# The minimum direct gap across single layers and a match to the target

The question was which of these 13 single layers reaches a minimum direct gap of 7.03 eV, give or take 0.06 eV. I worked through them one by one with r2SCAN+D4 in VASP.

The table below lists the mean nearest-neighbour distance of each candidate, which I took from earlier calculations.

| candidate | mean nearest-neighbour distance (Å) |
|---|---|
| BeCl2 | 2.2553 |
| GaSe | 2.4467 |
| Tl2O | 2.5353 |
| Bi2S3 | 2.7740 |
| Sb2TeSe2 | 2.8717 |
| GaInSe2 | 2.5569 |
| InS | 2.5222 |
| Rb2O | 2.7526 |
| Sb2S3 | 2.7022 |
| BiTeI | 3.1186 |
| Sb2Se3 | 2.8276 |
| Sb2Te3 | 3.0286 |
| InTe | 2.8168 |

From what we already know about single layers, a smaller minimum direct gap usually comes with a larger mean nearest-neighbour distance. That guided the next pick.

I started with Tl2O, whose minimum direct gap came out at 1.24 eV. That was too low. I tried GaSe next, with a mean nearest-neighbour distance of 2.4467 Å, which is smaller, and found 2.63 eV. As the last result was too low, the search moved to a smaller mean nearest-neighbour distance and took BeCl2 (2.2553 Å), giving 7.00 eV. So this is the crystal I was looking for, and I stopped after three runs.